Out of 9 crystals that contain phosphorus, which has an effective electron mass of 1.183 mₑ, within 0.040 mₑ? I computed candidates one after another with rev-vdW-DF2 in CP2K 2026.2. The structures were relaxed with PBE+D3(BJ) beforehand. Previous calculations provide the band gap for each candidate, listed below.

| candidate | structure | band gap (eV) |
|---|---|---|
| B6PN5 | Amm2 | 0.364 |
| Lu2PBrCl2 | P2/m | 1.720 |
| Sc2PBrCl2 | P2/m | 1.242 |
| Pd3P2S8 | P-3m1 | 1.353 |
| In2PCl | R3m | 1.150 |
| Zn2PI | R3m | 0.795 |
| AlB7P8 | P-6m2 | 0.643 |
| Al2PBrCl2 | P2/m | 1.925 |
| AsPO4 | Pnma | 4.588 |

Among crystals that contain phosphorus, those with a larger band gap have mostly had a larger effective electron mass in earlier results. That guides which candidate to try. First candidate In2PCl, result 0.195 mₑ. Too low. A larger band gap should help, so the next candidate is Al2PBrCl2, with a band gap of 1.925 eV. It gives 0.542 mₑ. Fell short. Next, AsPO4, whose band gap is larger at 4.588 eV, gives 1.195 mₑ. This crystal fits, so the search stops.